This section identifies which of 16 films that contain aluminium reaches an electron affinity of 2.43 eV to within 0.10 eV. Each candidate is calculated in turn with PBE+D3(BJ) in CP2K 2026.2. Structural relaxation had been carried out with PBE before the present calculations.

Earlier calculations give the band gap for every candidate, as listed in the following table.

```
candidate           crystal structure                    film  band gap (eV)
AlInAsP(11-20)                    R3m                   8.2 Å            1.4
Al2AsP(11-20)                     R3m                  11.9 Å            1.1
Al2Ga3As3P2(11-20)                R3m                   8.0 Å            1.1
Al4GaAs5(11-20)                   R3m                   6.1 Å            0.3
AlGaO3(11-20)                     R-3                   9.9 Å            2.1
Al3B3PN5(11-20)                     –   9 Å, P at the surface            1.7
Al3In2As3P2(11-20)                R3m                   8.2 Å            1.3
Al3B3AsN5(11-20)                    –  9 Å, As at the surface            1.5
Al3SbAsP(010)                    Imm2                   8.2 Å            0.7
GaAlSb2(11-20)                    R3m                   8.8 Å            0.7
Al2InAs2P(100)                   Imm2                   4.1 Å            1.9
Al5P4N(100)                      Imm2                   3.7 Å            2.2
AlBN2(11-20)                        –   9 Å, N at the surface            2.5
Al3As2P(11-20)                   P3m1                  10.0 Å            0.9
LiAlO2(11-20)                    R-3m                   5.7 Å            3.5
Al3B3SbN5(11-20)                    –  9 Å, Sb at the surface            1.0
```

The choice of candidates follows a trend from earlier results for films that contain aluminium: a larger band gap mostly comes with a smaller electron affinity.

As the first candidate, Al2Ga3As3P2(11-20) has an electron affinity of 4.09 eV. The value is too high. We therefore turn to AlBN2(11-20), whose band gap is larger at 2.5 eV, and obtain 2.55 eV. Being above the target, the result calls for a larger band gap. The next candidate, LiAlO2(11-20) at 3.5 eV, gives 2.47 eV. This crystal is therefore the one sought, found after three runs.